## Finding a crystal with a chosen band gap among crystals of space group Cc

Search over 10 crystals of space group Cc for a band gap of 4.324 eV, within 0.090 eV. One G0W0@PBEsol calculation per candidate, run in VASP. Structures were relaxed beforehand with r2SCAN. Each candidate's mean atomic mass is known in advance, as follows:

```
candidate   mean atomic mass (u)
Si3Ge3N8                      30
YZnSiN3                       37
Si3Ge2SnN8                    33
Si3GeSn2N8                    36
ZnInSiN3                      42
Si3Sn3N8                      39
ZrSi3Ge2N8                    31
AlGa2As3                      65
HfSi3Ge2N8                    37
AlGa2P3                       43
```

In earlier results for crystals of space group Cc, mean atomic mass and band gap mostly move in opposite directions: a higher mean atomic mass goes with a smaller band gap. The next candidate is chosen on that basis.

First candidate: AlGa2P3, band gap 2.224 eV. Too low, so a crystal with a lower mean atomic mass is next: Si3Ge3N8 (mean atomic mass 30 u). It gives 4.968 eV. A straight line through the last two results puts the target at a mean atomic mass of about 33 u. Nearest remaining: Si3Ge2SnN8 (33 u), which gives 4.273 eV. The result is close enough to 4.324 eV, and the search ends with this crystal.